**Targeting a given Young's modulus within crystals that contain antimony**

Among 11 crystals that contain antimony, we seek one whose Young's modulus is 32.58 GPa within 1.00 GPa, calculating candidates one by one with SevenNet-0+D3(BJ) in SevenNet. For each candidate, the mean nearest-neighbour distance is known from earlier calculations and appears in the following table.

<table>
<tr><th>candidate</th><th>structure</th><th>mean nearest-neighbour distance (Å)</th></tr>
<tr><td>Ba2AgSbO6</td><td>I4/m</td><td>2.17</td></tr>
<tr><td>In5Sb4As</td><td>Imm2</td><td>2.76</td></tr>
<tr><td>LaScSb2O6</td><td>R3m</td><td>2.04</td></tr>
<tr><td>Bi3SbS6</td><td>R3m</td><td>2.76</td></tr>
<tr><td>Bi4Sb4Te5SeS6</td><td>Pm</td><td>2.81</td></tr>
<tr><td>Al2Ga2SbAs3</td><td>Cm</td><td>2.47</td></tr>
<tr><td>Sb4Te3S3</td><td>C2/m</td><td>2.79</td></tr>
<tr><td>AlGaIn2Sb4</td><td>R3m</td><td>2.72</td></tr>
<tr><td>InSb3Te4Se2</td><td>R3m</td><td>2.93</td></tr>
<tr><td>Ga4GeSb2Te</td><td>Fmm2</td><td>2.54</td></tr>
<tr><td>Sb2Te3</td><td>R-3m</td><td>3.03</td></tr>
</table>

The choice is guided by earlier results for crystals that contain antimony: in these, a larger mean nearest-neighbour distance mostly comes with a lower Young's modulus.

1. Calculation starts with Ba2AgSbO6, whose Young's modulus comes out at 93.11 GPa.
2. With the result above the target, the search moves to a larger mean nearest-neighbour distance and takes Sb2Te3 (3.03 Å), which gives 33.44 GPa.

With this result the crystal sought is found, and no further candidates are examined.